### Tuning the volume per atom of GePbB2C (Ima2) by pressure

For GePbB2C (Ima2), the pressure that gives a volume per atom of 14.511 Å³, within 0.100 Å³, is sought with PBEsol calculations in VASP 6.6.1. Available settings for runs: 0, 3, 6, 9 and 12 GPa, and none in between.

Run one: 0 GPa, with 15.713 Å³. Because pressure lowers the volume per atom, a value that is too high points to 6 GPa. That setting gives 14.510 Å³. That meets the target of 14.511 Å³ within tolerance. The search stops here, after two runs.